Tuning the volume per atom of ZrTi2N2O (I4mm) through the biaxial strain in the (100) plane

The aim of this part of the work was to locate the biaxial strain in the (100) plane for which the volume per atom of ZrTi2N2O (I4mm) equals 10.859 Å³ within a tolerance of 0.008 Å³. The calculations were carried out with MACE-MPA-0 in MACE. Since runs are possible only at 0, +0.5, +1 and +1.5 %, the answer is restricted to these values.

The first calculation, at 0 %, gives 10.808 Å³. It is known that stretching a crystal usually gives it more volume. As the current result was too low, this pointed to +1 % as the next setting, and the run there gave 10.917 Å³.

The straight line defined by the last two results crosses the target at approximately +0.47 %, so the next run was made at +0.5 %, the nearest available setting. It yields 10.861 Å³. The result is thus within the tolerance, and the search concluded after three runs in total.